## A crystal with a chosen minimum direct gap among crystals of space group R3m

Among 10 crystals of space group R3m, the task is to find one with a minimum direct gap of 2.04 eV, within 0.07 eV. Candidates were run with r2SCAN+rVV10 in the unnamed code, one by one.

The table lists the mean nearest-neighbour distance of the candidates, as obtained in earlier calculations.

```
candidate  mean nearest-neighbour distance (Å)
GeSb2Te4                                2.9640
TaSbC2                                  2.0904
MoS2                                    2.4036
Sb2Te2S                                 2.9006
WS2                                     2.4066
Si4Ge                                   2.3591
ZnCdSe2                                 2.5082
Lu3GaInN5                               2.2953
GeSb2S4                                 2.6401
GeSb2Se4                                2.7658
```

Earlier data on crystals of space group R3m point the way here. Those with a larger mean nearest-neighbour distance mostly show a smaller minimum direct gap.

The first candidate is GeSb2Te4, whose minimum direct gap comes out at 0.28 eV. Since the value is too low, the next candidate should have a smaller mean nearest-neighbour distance. That is Lu3GaInN5, at 2.2953 Å, and it yields 2.01 eV. So this is the crystal we were after, and no further candidates need checking.